Calculations with PET-MAD-S 1.6 in UPET 0.3.1 are used to find the biaxial strain in the (0001) plane that gives ZrHf4CN4 (R3m) a strain normal to the plane of 1.76 %, with a tolerance of 0.20 %. Runs are available at -2, -1, +1 and +2 % and at no intermediate or further settings.

A first run at +2 % results in -1.57 %. It is known that a crystal that is stretched in a plane usually gets thinner across it. With the current value too low, this points to -1 % as the next setting. The run gave 0.83 %. Drawing a straight line through the last two points puts the target near -2.2 %. The run at -2 %, the nearest available setting, gives 1.68 %. This meets the target within the tolerance. The search stops here, with three runs made in total.

All runs described above are summarised in the following table in chronological order.

| strain (%) | normal strain (%) |
|---|---|
| 2 | -1.57 |
| -1 | 0.83 |
| -2 | 1.68 |